Adjusting the shear strain ε_xz to set the energy above the undeformed crystal of Al2O3 (corundum)

We sought the shear strain ε_xz at which Al2O3 (corundum) had an energy above the undeformed crystal of 3.9 meV/atom, within 0.3 meV/atom, and answered the question with PBEsol in the unnamed plane-wave code. No settings other than +0.4, +1.2, +1.6 and +2 % could be used for the runs.

The first run, at +0.4 %, gave 0.3 meV/atom. So far the result had been too low. It is known that the energy rises as the crystal is deformed further. The search therefore moved to +1.6 %, and this gave 3.9 meV/atom. It fell within the tolerance, so the search stopped at this point.